Using PBE in GPAW 26.7.0, we look for the biaxial strain in the (001) plane that brings the density of TiCr2Ge6 (C222) to 7.8 g/cm³, within 0.1 g/cm³. Keep in mind that the settings are fixed in advance. Only -4.5, -3, -1.5 and 0 % can be used.

At 0 %, the first run gives a value of 7.3 g/cm³.

At this point the value is too low. It is known that stretching a crystal usually lowers its density, so the search moves to -1.5 %. The result there is 7.5 g/cm³.

The last step went the right way but not far enough. The next run goes further, to -3 %, and gives 7.6 g/cm³.

Since the last step fell short of the target, we go on to -4.5 %. The result is 7.8 g/cm³.

That is close enough to 7.8 g/cm³, and no further runs are needed.

For reference, the following table collects every run from this section in the order they were made.

| strain (%) | density (g/cm³) |
|---|---|
| 0 | 7.3 |
| -1.5 | 7.5 |
| -3 | 7.6 |
| -4.5 | 7.8 |